## Screening yttrium vacancies for a chosen value of defect formation energy

The task is to find which of 10 yttrium vacancies has a defect formation energy of 3.6 eV, within 0.3 eV. The defect formation energy is calculated for one candidate at a time, with PET-OMat-S in UPET 0.3.1. From earlier calculations, the outward shift of the neighbours of each candidate is already known, and the values are listed below.

| candidate | crystal structure | defect | mean outward shift of neighbours (Å) |
|---|---|---|---|
| Y2CS | R-3m | Y vacancy, cell of 27 atoms | 0.147 |
| EuY2Se4 | I-42d | Y vacancy, cell of 27 atoms | 0.142 |
| YAl2 | cubic Laves | Y vacancy, cell of 23 atoms | −0.010 |
| YCo2Ge2 | I4/mmm | Y vacancy, cell of 24 atoms | 0.000 |
| YS | rock salt | Y vacancy, cell of 31 atoms | −0.014 |
| YSc2N3 | C2/m | Y vacancy, cell of 23 atoms | 0.104 |
| YRh2 | cubic Laves | Y vacancy, cell of 23 atoms | −0.061 |
| YScAlN3 | Cm | Y vacancy (site 2 of 2), cell of 23 atoms | 0.078 |
| Y3C2I | P-3m1 | Y vacancy (6-fold site), cell of 23 atoms | 0.128 |
| Y2Sc3InN6 | Cm | Y vacancy (site 1 of 2), cell of 23 atoms | 0.131 |

Within yttrium vacancies, those with a larger outward shift of the neighbours have in earlier results mostly shown a higher defect formation energy, so the outward shift of the neighbours serves as a guide when choosing among the candidates. We start with the Y vacancy in YS and obtain a defect formation energy of 1.1 eV. The result is too low, so we pick the Y vacancy in YScAlN3, which has a larger outward shift of the neighbours of 0.078 Å. Its calculation gives 7.8 eV. Taking the last two results as points on a straight line places the target at an outward shift of the neighbours near 0.020 Å. With 0.000 Å, the Y vacancy in YCo2Ge2 is the nearest remaining candidate. It gives 3.7 eV. The search is thus finished after three runs, since this crystal is the one we set out to find.